Finding the thickness of a film with (11-20) faces at which MgS (wurtzite) has a desired electron affinity

The aim was to find the thickness of a film with (11-20) faces at which MgS (wurtzite) attained an electron affinity of 3.10 eV within 0.01 eV. Calculations were performed with PBEsol in VASP. Only the settings 6, 10.1, 14.1 and 18.1 Å were available for the calculations.

The starting point was 14.1 Å, with a result of 3.15 eV. As the value lay above the target and its dependence on the setting was not yet known, a second point at 10.1 Å was calculated. It gave 3.10 eV. This met the target of 3.10 eV within the tolerance, completing the search after two runs.